### Searching films that contain iodine for a target ionisation energy

Target: an ionisation energy of 5.846 eV, within 0.060 eV, among 9 films that contain iodine. Candidates are computed one by one using HSEsol in VASP. These calculations use structures relaxed with PBEsol.

The band gap of each candidate is known from earlier calculations and listed below.

| candidate | crystal structure | film | band gap (eV) |
|---|---|---|---|
| Na4H2ICl(11-20) | – | 7 Å, I at the surface | 4.27 |
| NaI(110) | rock salt | 4.5 Å | 4.44 |
| In3Au2I5(001) | – | 12 Å, Au at the surface | 1.67 |
| Li3ICl2(100) | I4/mmm | 11.6 Å | 4.16 |
| K2In3I5(001) | – | 12 Å, K at the surface | 2.58 |
| LuCuIN(11-20) | P3m1 | 5.6 Å | 1.97 |
| In3Tl2I5(001) | – | 12 Å, Tl at the surface | 2.01 |
| InI(001) | – | 12 Å, In at the surface | 1.95 |
| KNaI2(11-20) | R-3m | 4.7 Å | 4.61 |

Following earlier results for films that contain iodine, in which a larger band gap mostly came with a higher ionisation energy, the choice is made accordingly.

The search begins with In3Tl2I5(001), at 5.409 eV.

Since the value is too low, we pick K2In3I5(001) with its larger band gap (2.58 eV) and obtain 4.822 eV.

Contrary to the rule of thumb, K2In3I5(001) moved the result away from the target. The band gap alone does not decide, and the search continues. Since the value is too low, we pick NaI(110) with its larger band gap (4.44 eV) and obtain 6.550 eV.

Since the value is too high, we pick Li3ICl2(100) with its smaller band gap (4.16 eV) and obtain 5.822 eV.

The target, 5.846 eV, is met within tolerance, so the search ends with this crystal after four runs.